Biaxial strain in the (100) plane and the in-plane stress of MnCdS2 (Cm)

For MnCdS2 (Cm), we look for the biaxial strain in the (100) plane at which the in-plane stress equals -0.5 GPa within a tolerance of 0.1 GPa. The answer is found by running PBEsol calculations in VASP at several settings. Runs can be carried out at -1, -0.5, +0.5 and +1 % and at no other settings.

At +0.5 %, the starting point, the calculation yields 0.5 GPa. The value so far was too high, and since more stretching needs more tensile stress, the search moved to -0.5 %, which gave -0.5 GPa. This meets the target of -0.5 GPa within the tolerance, and the search stopped after two runs in total.